For Zn4TeSeS2 (Pmm2), runs with Stillinger-Weber in LAMMPS search for the biaxial strain in the (010) plane that brings the mean nearest-neighbour distance to 2.4180 Å, within 0.0020 Å. At settings other than -3, -2, -1 and 0 %, no runs can be done.

The search begins at 0 %, with a result of 2.4294 Å. So far the result is too high. Because stretching a crystal usually moves its atoms apart, the search turns to −1 %. The run there gives 2.4180 Å. This falls within the tolerance, so the search for 2.4180 Å ends with two runs.